This search looks for the pressure that brings the density of W2SeS3 (P3m1) to 8.935 g/cm³ within 0.030 g/cm³, using GPAW with LDA. Only the following settings are available for runs: 0, 1.5, 3 and 4.5 GPa.

The first run, at 0 GPa, gives 8.522 g/cm³. We know that pressure raises the density. With the current value too low, the workflow steps to 1.5 GPa and obtains 8.755 g/cm³. A linear estimate from the last two runs suggests 2.7 GPa. The nearest setting on offer is 3 GPa, and it gives 8.940 g/cm³. That is close enough to 8.935 g/cm³, and the search ends after three runs.